We determine the pressure at which the minimum direct gap of ZrO2 (fluorite) reaches 5.656 eV within 0.009 eV, using HSE06@PBE calculations in GPAW. Geometry relaxation had been carried out with PBE before these calculations. The accessible settings are limited to 0, 1.5, 3 and 6 GPa.

The first run, at 6 GPa, gives 5.683 eV.

An initial calculation at the limit of the range gave a value above the target. Only settings in one direction are therefore left, and 1.5 GPa follows with 5.615 eV.

From a straight line through the two latest results, the target lies near 4.2 GPa. We use 3 GPa, the closest setting, and obtain 5.638 eV.

Between the adjacent settings 3 GPa and 6 GPa, the results enclose the target of 5.656 eV. Neither lies within the tolerance, however. The best available setting is 3 GPa, giving 5.638 eV. A linear estimate puts the target at roughly 4.2 GPa.